**Choice of the pressure for a prescribed effective hole mass of NaBr (rock salt)**

We determine the pressure at which the effective hole mass of NaBr (rock salt) reaches 0.88 mₑ within 0.01 mₑ, using PBE calculations in CP2K 2026.2. Calculations are available only at the following settings: 0, 1.5, 3 and 6 GPa.

The first setting, 1.5 GPa, yields 1.00 mₑ. The value exceeds the target, and the direction of change is not yet known. A run at 3 GPa gives 0.95 mₑ. A straight line through the last two runs reaches the target at about 5.1 GPa. The nearest available setting, 6 GPa, gives 0.88 mₑ. The target is met at 6 GPa with 0.88 mₑ, after three runs in total.

The following table gives each run described above, in the order in which it was made.

| pressure (GPa) | hole mass (mₑ) |
|---|---|
| 1.5 | 1.00 |
| 3 | 0.95 |
| 6 | 0.88 |